### Finding the pressure at which ZnSnO3 (R32) reaches a given minimum direct gap

Using PBE0@PBE in GPAW 26.7.0, we search for the pressure at which the minimum direct gap of ZnSnO3 (R32) lies within 0.020 eV of 4.107 eV. We start from structures that had already been relaxed with PBEsol. In this exercise the calculations can be carried out only at the settings 0, 5, 10 and 15 GPa, so the answer must be chosen from among these values.

The first run, at 0 GPa, gives 3.805 eV. The first run sat at the very edge of the available settings, and its value came out too low. That leaves only one direction in which to move, so the next run uses 5 GPa. The result is 3.975 eV. From a linear estimate through the last two runs, the target should lie near 8.9 GPa. The closest setting on offer is 10 GPa, which gives 4.120 eV. This falls within the tolerance, and with it the search ends after three runs in all.